Task: find the biaxial strain in the (001) plane at which Al2CuAg2 (Immm) has a density of 7.090 g/cm³, give or take 0.009 g/cm³. Each run uses PET-MAD-S 1.6 in UPET. We can only run the calculations at -1, -0.5, 0, +0.5 and +1 %.

We start at 0 %. The result is 7.162 g/cm³. The current value is too high. It is known that stretching a crystal usually lowers its density. This points towards +0.5 %, which gives 7.118 g/cm³.

Fit a straight line to the last two points. It meets the target at about +0.82 %. So the next run is at +1 %, the nearest setting, and gives 7.071 g/cm³. No setting meets the target. The settings +0.5 % and +1 % are neighbours, and 7.090 g/cm³ falls between their results. Both miss the tolerance. The nearer is +1 %, with 7.071 g/cm³. Linear interpolation puts the target at roughly +0.80 %.